Finding the biaxial strain in the (0001) plane that gives SnSeS (P6_3mc) a target strain normal to the plane

We ask at which biaxial strain in the (0001) plane the strain normal to the plane of SnSeS (P6_3mc) reaches −1.2 %, within 0.1 %. We answer this with PBE+D3 calculations in CP2K 2026.2. Calculations are available only at -1.5, -0.75, +0.75 and +1.5 %.

The first run, at −0.75 %, gives 0.6 %.

The current result is too high. It is known that a crystal that is stretched in a plane usually gets thinner across it. This points to +0.75 %, which yields −0.6 %.

The last two runs define a straight line. This line meets the target at about +1.50 %. We use +1.5 %, the nearest available setting, and obtain −1.3 %.

This agrees with the target within the tolerance, and the search ends.